Take CdTe (wurtzite). Which pressure gives it a density of 6.176 g/cm³, to within 0.020 g/cm³? We'll find out by running Stillinger-Weber in LAMMPS. We can't pick any setting we like. We can run at 0, 0.5, 1, 1.5 and 2 GPa, and only there.

First run: 0 GPa. Result: 5.787 g/cm³.

The last value was too low. We know pressure raises the density. That tells us the side to search. 0.5 GPa is next, and it gives 5.889 g/cm³.

The straight line through the last two results reaches the target near 1.91 GPa. So next is 2 GPa, the closest we have. That gives 6.176 g/cm³.

Close enough to 6.176 g/cm³. We can stop.